A screen of crystals that contain copper for a chosen density of states near the Fermi level

To find a crystal with a density of states near the Fermi level of 0.409 states/eV per atom (tolerance 0.020 states/eV per atom) among 16 crystals that contain copper, we calculated candidates individually with rVV10 in VASP. The crystal structures used here had previously been relaxed with PBEsol. The mean atomic mass of each candidate is already known and listed below.

```
candidate           mean atomic mass (u)
Cu3Se2 (P-42_1m)                      70
AlCo2Cu2 (Imm2)                       54
Al6Cu2Pt (P-3m1)                      54
CuAuO2 (R-3m)                         73
Zr4Cu4HgGe (Cmmm)                     89
Al6Cu2Ru (P-3m1)                      43
Al6CoCu2 (P-3m1)                      39
Al6NiCu2 (P-3m1)                      39
ZnCuSn2O6 (R3)                        46
Fe2Ni2CuPt3 (Pmmm)                   110
Cu3PtSn4 (P2/m)                      108
Al3InCu2 (Fmm2)                       54
CuSe2 (Pnnm)                          74
Al3Cu5 (Cmmm)                         50
TiCu2Au (P4/mmm)                      93
Al2CuRh (P4/mmm)                      55
```

In earlier results for crystals that contain copper, those with a higher mean atomic mass were mostly found to have a higher density of states near the Fermi level, and the candidates were selected accordingly.

We began with Al6CoCu2, whose density of states near the Fermi level comes out as 0.388 states/eV per atom.

Being too low, the value calls for a higher mean atomic mass. For Al6Cu2Ru, with 43 u, the result is 0.385 states/eV per atom.

For Al6Cu2Ru, the value departs from the target despite the rule of thumb, showing that the mean atomic mass is not all that matters. We proceeded with the search. Next, ZnCuSn2O6 was chosen for its higher mean atomic mass of 46 u, since the previous value was too low. It yields 0.408 states/eV per atom.

With this result within the tolerance, the crystal meets the target of 0.409 states/eV per atom, and no further candidates were examined.